### Search over pressure for a chosen lattice parameter a of AlGa2In2P5 (R3m)

Calculations with PBE+D3(BJ) in CP2K were used to find at which pressure the lattice parameter a of AlGa2In2P5 (R3m) came to 3.958 Å, within 0.001 Å. The runs were restricted to the following settings: 0, 0.5, 1 and 1.5 GPa.

The run at 0 GPa came first and gave 3.985 Å. The value so far was too high. Since pressure usually shortens the lattice parameters, the next run used 0.5 GPa, which gave 3.976 Å.

A linear estimate from the last two runs gave about 1.50 GPa, and the calculation was therefore made at 1.5 GPa, the nearest setting, yielding 3.959 Å. This lay within the tolerance, and no further settings were tried.